Target: a Debye temperature of 219.3 K, within 10.0 K. Candidates: 12 crystals of three elements. Method: MACE-MPA-0+D3(BJ) in MACE 0.3.16, one candidate per run. The following table gives the mean atomic mass of each candidate, known before the search.

```
candidate,structure,mean atomic mass (u)
GaIn3As4,Amm2,89.2
Lu3NbO7,Pnma,66.3
Ga6SbAs5,P3m1,76.2
ScGa5N6,R3,39.8
Y4S5O,Cm,53.2
BaSr4O5,Immm,56.8
Ce3ZrO8,P4/mmm,53.3
Si2PbN4,Imma,45.6
Y2Se2O,Pnma,70.4
Hg7Te5Se2,Cm,157.1
Ba4TeSe3,Pm-3m,114.2
ScInO3,R3c,41.6
```

Earlier results for crystals of three elements show that those with a higher mean atomic mass mostly have a lower Debye temperature. This guides the choice of candidates.

The first candidate is BaSr4O5. Its Debye temperature comes out as 404.8 K.

The result exceeds the target. Next comes GaIn3As4, whose mean atomic mass is higher at 89.2 u. Result: 221.7 K.

The crystal meets the criterion, so no further candidate is needed. Total: two runs.